**Adjusting pressure to reach a target volume per atom for Co2Cu (I4/mcm)**

This search looks for the pressure at which the volume per atom of Co2Cu (I4/mcm) equals 11.70 Å³ within 0.04 Å³. Each run is a PBE calculation in VASP 6.6.1. Calculations can be run at 0, 3, 6, 9 and 12 GPa, but not at values in between or beyond these.

My first run is at 9 GPa and gives 11.33 Å³. The value so far is too low. Since pressure lowers the volume per atom, I moved to 3 GPa, which gave 11.70 Å³. The search is complete after two runs, as the result falls within the tolerance.